Searching films with (010) faces for a wanted ionisation energy

Among 13 films with (010) faces, the aim is one with an ionisation energy of 5.48 eV, within 0.10 eV. Candidates are calculated one after another with PBE in GPAW.

Previous calculations provide the band gap for all candidates, as follows:

```
candidate        crystal structure    film  band gap (eV)
Al4InAs2P3(010)                 Cm   6.0 Å          0.487
Zn6Se5S(010)                    Cm  12.1 Å          1.739
CsPbBr3(010)                  Pnma   9.3 Å          3.269
BiSbO4(010)                   Cmmm   3.7 Å          0.626
GeSe2(010)                    Fdd2  16.1 Å          1.049
Zr3HfO8(010)                  Immm  10.4 Å          2.553
Sb2Te2Se(010)                   Pm  14.7 Å          0.376
NaBiS2(010)                   Fdd2   8.8 Å          1.227
HfSnO4(010)                   Pnc2   9.8 Å          2.311
Al2GaSb3(010)                 Imm2  13.2 Å          0.568
GeO2(010)                     Pbcn   5.4 Å          1.548
Mg4CdO5(010)                  Immm   4.4 Å          2.130
MgGeN2(010)                 Pna2_1  16.6 Å          2.175
```

In earlier results for films with (010) faces, the ionisation energy was mostly higher where the band gap was larger. I took this as the guide for the search.

I started with GeO2(010). Its ionisation energy comes out as 7.71 eV. Too high. I moved to a smaller band gap with Sb2Te2Se(010) (0.376 eV), which gives 4.90 eV. A linear estimate through the last two results puts the band gap at about 0.618 eV. The nearest remaining crystal, BiSbO4(010) at 0.626 eV, gives 6.17 eV. The last two results give a linear estimate of about 0.490 eV for the band gap. Among the remaining candidates, Al4InAs2P3(010) is nearest at 0.487 eV. It gives 5.43 eV. This is the crystal in question. The search is finished after four runs.